This page records a search for the biaxial strain in the (0001) plane that gives CuSe (P6_3/mmc) a mean nearest-neighbour distance of 2.4042 Å, within 0.0040 Å. All runs were made with MACE-MPA-0 in MACE 0.3.16. Only the settings -1.5, 0, +1.5 and +3 % can be used for the runs.

The search is started at 0 %, where 2.3967 Å results.

Because stretching a crystal usually moves its atoms apart, a value that is too low indicates on which side the next setting should lie. The setting +1.5 % was taken and yielded 2.4157 Å.

The search ends without a setting inside the tolerance. Of the two neighbouring settings 0 % and +1.5 %, whose results enclose the target of 2.4042 Å, the closer one is 0 %, at 2.3967 Å. Linear interpolation between them places 2.4042 Å at about +0.6 %.